# Finding the biaxial strain in the (0001) plane that gives ZnSiN2 (R3m) the wanted volume per atom

Here the target is a volume per atom of 9.978 Å³ for ZnSiN2 (R3m), within 0.040 Å³, and the quantity we vary is the biaxial strain in the (0001) plane. Calculations are done with revPBE+D3(BJ) in SIESTA. Keep in mind that calculations are available only at -4.5, -3, -1.5 and 0 %, so the answer has to be one of these settings.

Starting at -1.5 %, we find 10.185 Å³. So far the result is too high. Recall that stretching a crystal usually gives it more volume. Following that, we try -4.5 % next and obtain 9.720 Å³. A straight line through the last two runs reaches the target at about -2.8 %. The nearest available setting is -3 %, which gives 9.952 Å³. That is close enough to the target of 9.978 Å³, and the search ends after three runs.